# Screening crystals that contain niobium for a target effective electron mass

This search covers 9 crystals that contain niobium. The target effective electron mass is 0.56 mₑ, with a tolerance of 0.02 mₑ. One candidate at a time is calculated with vdW-DF, using SIESTA. The structures used here were not relaxed with the same method. Their relaxation had been done with PBEsol.

For each candidate, earlier calculations provide the band gap. The table collects these values.

| candidate | band gap (eV) |
|---|---|
| Sr5Ta2Nb2O15 (P-3m1) | 3.19 |
| LaNbPb2O6 (Amm2) | 2.64 |
| BaSr4Ta2Nb2O15 (P3m1) | 3.21 |
| K3Ta2NbO9 (P4/mmm) | 1.59 |
| Ba3Sr2Ta2Nb2O15 (P3m1) | 3.20 |
| Ba5Ta2Nb2O15 (P-3m1) | 3.24 |
| Ba2Sr3Ta2Nb2O15 (P3m1) | 3.20 |
| KNaTaNbO6 (Pmmm) | 1.85 |
| YNbPb2O6 (Amm2) | 2.98 |

We use a rule from earlier results for crystals that contain niobium. In these crystals, the effective electron mass mostly rises with the band gap. So a larger band gap points to a larger effective electron mass.

KNaTaNbO6 is the first candidate. It gives an effective electron mass of 0.41 mₑ.

This is below the target. A larger band gap should help. LaNbPb2O6 has a band gap of 2.64 eV, and its result is 0.57 mₑ.

The value meets the target of 0.56 mₑ. The search ends with this crystal.